The question is at which thickness of a film with (0001) faces the band gap of SiO2 (P3_221) reaches 5.635 eV, within 0.010 eV. Calculations with HSE06@PBE in GPAW answer it. The crystal structures had been relaxed beforehand with PBEsol. Each run must use one of the settings 5.5, 7.3, 9.1 and 10.9 Å.

The first run, at 7.3 Å, gives 5.543 eV.
This falls short of the target. A second setting is tried to see the trend. At 9.1 Å the result is 5.641 eV.
The tolerance is met. The search is complete after two runs.